Screening of crystals of space group P1 for a given band gap

We looked for a band gap of 1.3 eV, within 0.2 eV, among 12 crystals of space group P1. One candidate at a time was calculated with r2SCAN in VASP.

Earlier calculations provide the formation energy for every candidate. These values are given in the following table.

\begin{tabular}{lr}
\hline
candidate & formation energy (eV/atom) \\
\hline
V4AlGaBi2O16 & -2.31 \\
Al7GaP4N4 & -0.88 \\
Si3SnSe7S & -0.50 \\
Ta3VO10 & -2.93 \\
Mg3ZnSi2Ge2O12 & -2.58 \\
Zn2Sn2SbAsP2 & -0.20 \\
CuInS2 & -0.61 \\
SiGe2Pb & 0.20 \\
HfSi2GeO8 & -2.82 \\
Al4In2WO12 & -2.62 \\
Zr3Hf3O2 & -1.53 \\
Al2TeSe2 & -0.84 \\
\hline
\end{tabular}

In earlier results for crystals of space group P1, crystals whose formation energy is higher mostly have a smaller band gap. We rely on this trend when selecting candidates.

We started with Zr3Hf3O2, which gave 0.0 eV. The value was too low. The next candidate, Mg3ZnSi2Ge2O12, has a lower formation energy of -2.58 eV/atom, and it gave 3.8 eV. The last result exceeded the target. We therefore moved to a higher formation energy and calculated V4AlGaBi2O16 (-2.31 eV/atom), obtaining 2.2 eV. The search ended without a match. Given the results so far and the rule that guided the search, the wanted crystal should have a formation energy between -2.31 eV/atom and -1.53 eV/atom. None of the untried candidates falls within this interval. The closest result was that of V4AlGaBi2O16, at 2.2 eV.